### Crystals with the cubic perovskite structure screened by transverse speed of sound

With MACE-MPA-0 in MACE 0.3.16, 14 crystals with the cubic perovskite structure are calculated one at a time until a transverse speed of sound within 0.10 km/s of 5.51 km/s is found.

The table below lists the mean nearest-neighbour distance of each candidate, taken from earlier calculations.

```
candidate,mean nearest-neighbour distance (Å)
RbVF3,2.311
CaTiO3,2.105
CsMnF3,2.387
CsPbBr3,3.255
KNbO3,2.197
TiSnO3,2.135
CdPbO3,2.271
BaTiSe3,2.740
CsCdCl3,2.893
CaGeO3,2.050
SrZrO3,2.272
MnTlF3,2.342
ScAlO3,1.967
PbZrO3,2.278
```

The choice is guided by earlier results for crystals with the cubic perovskite structure: in most of them, a larger mean nearest-neighbour distance is accompanied by a lower transverse speed of sound.

First to be calculated is RbVF3, with 3.12 km/s. The result falls short of the target. The next candidate therefore has a smaller mean nearest-neighbour distance: CaGeO3 (2.050 Å), which gives 4.87 km/s. This is too low, so a crystal with a smaller mean nearest-neighbour distance is taken next: ScAlO3, with 1.967 Å. It gives 5.48 km/s. This is the crystal that was sought, and the search ends.